This section determines the pressure that brings the mean nearest-neighbour distance of AlGaNi6 (P4/mmm) to 2.4806 Å, to within 0.0009 Å, using PBEsol as implemented in GPAW 26.7.0. Calculations are available only at the settings 0, 1.5, 3 and 4.5 GPa.

A first calculation at 0 GPa gives a value of 2.4929 Å.

At this stage the value was too high. It is known that pressure usually brings the atoms closer together. The search therefore turned to 1.5 GPa, and the result was 2.4870 Å.

A straight line fitted to the previous two runs crosses the target at about 3.1 GPa. The next calculation uses the closest available setting, 3 GPa, and yields 2.4812 Å.

Since this value is within the tolerance of the target value, no further runs are needed.

All of the runs described so far are collected in the following table in the order in which they were made.

| pressure (GPa) | mean nearest-neighbour distance (Å) |
|---|---|
| 0 | 2.4929 |
| 1.5 | 2.4870 |
| 3 | 2.4812 |